The target is a volume per atom of 18.963 Å³ (within 0.010 Å³) for ZnS (zinc blende). Calculations with PBEsol in GPAW 26.7.0 locate the required strain along [111] under uniaxial stress. Runs are available at -2.4, -1.6, -0.8 and 0 % and at no intermediate values.

The first run, at 0 %, gives 19.193 Å³. Physical reasoning sets the next step: stretching a crystal usually gives it more volume. As the value is too high, the search continues at -0.8 % and obtains 19.116 Å³. Next comes -2.4 %, the setting closest to the linear estimate of about -2.39 %. It gives 18.963 Å³. Since this matches the target of 18.963 Å³ within the tolerance, no further runs are needed.